We ask at which pressure the band gap of SrCaSn2O6 (P4/mmm) reaches 1.78 eV, within 0.02 eV, and answer this with PBEsol calculations in the unnamed code. Calculations are available only at the following settings: 0, 1.5, 3 and 6 GPa.

Starting at 6 GPa, the result is 2.00 eV. A value that is too high at the very end of the range leaves only one direction open. The search accordingly moves to 1.5 GPa, where the result is 1.66 eV. The last two runs, joined by a straight line, point to roughly 3.1 GPa. At 3 GPa, the closest setting available, the value is 1.78 eV. The value falls within the tolerance, and the search stops here, having used three runs.